# Adjusting biaxial strain in the (11-20) plane to reach a chosen mean nearest-neighbour distance in Al3Ga2InN6 (P3m1)

Aim of this series: the biaxial strain in the (11-20) plane giving Al3Ga2InN6 (P3m1) a mean nearest-neighbour distance of 1.918 Å within 0.002 Å, found from runs with MACE-MPA-0 in MACE. We could run the calculations at -2.4, -1.6, -0.8 and 0 %, and at no other settings.

A first calculation at 0 % gave 1.939 Å. Since the value was too high and stretching a crystal usually moves its atoms apart, the setting was moved to -1.6 %. That run gave 1.921 Å.

The change went toward the target but did not reach it. A run further on, at -2.4 %, gave 1.913 Å. The search ended without a match. The target, 1.918 Å, lay between the results for -2.4 % and -1.6 %, two neighbouring settings, yet both missed it by more than the tolerance. -1.6 % came closest at 1.921 Å. Linear interpolation put the target at roughly -1.90 %.